**Finding the thickness of a film with (100) faces that gives NiGe (Pnma) a chosen surface energy**

We want the thickness of a film with (100) faces that brings the surface energy of NiGe (Pnma) to 1.521 J/m². A deviation of up to 0.009 J/m² is accepted. The runs use PBE, in VASP. Only a fixed set of settings is allowed: 5.4, 8.1, 10.8 and 13.5 Å.

Run one, at 8.1 Å, returns 1.679 J/m².

That is too high. A second point is needed to see the trend. At 5.4 Å the value is 1.524 J/m². That lies within the tolerance. The search is complete after two runs.